### Screening of crystals of space group P-4m2 that contain selenium for a given lattice parameter a

This search aims to identify, among 9 crystals of space group P-4m2 that contain selenium, one whose lattice parameter a equals 4.017 Å within 0.030 Å. The lattice parameter a of each candidate is computed individually with SevenNet-l3i5 in SevenNet.

For all candidates, the mean atomic mass is available beforehand, as listed below.

\begin{tabular}{lr}
\hline
candidate & mean atomic mass (u) \\
\hline
Al3AgAs2Se2 & 62.08 \\
ZrSnSe4 & 87.64 \\
Cd2TeSe & 107.85 \\
InCuSe2 & 84.08 \\
Zr3HfSe8 & 90.33 \\
Zn2SeS & 60.45 \\
LiInSe2 & 69.93 \\
Be2TeSe & 56.15 \\
Zn4TeSeS2 & 66.53 \\
\hline
\end{tabular}

Earlier results show a trend for crystals of space group P-4m2 that contain selenium: those with a higher mean atomic mass mostly have a larger lattice parameter a. Candidates are chosen with this in mind.

The search starts with LiInSe2, for which the calculation gives 4.214 Å.

The result lies above the target. Moving to a lower mean atomic mass, the next candidate is Zn2SeS (60.45 u), which gives 3.957 Å.

Joining the last two results by a straight line places the target near a mean atomic mass of 62.66 u. Among the candidates left, Al3AgAs2Se2 (62.08 u) is the closest, and its calculation yields 4.032 Å.

This crystal is therefore the one sought, and the search ends here.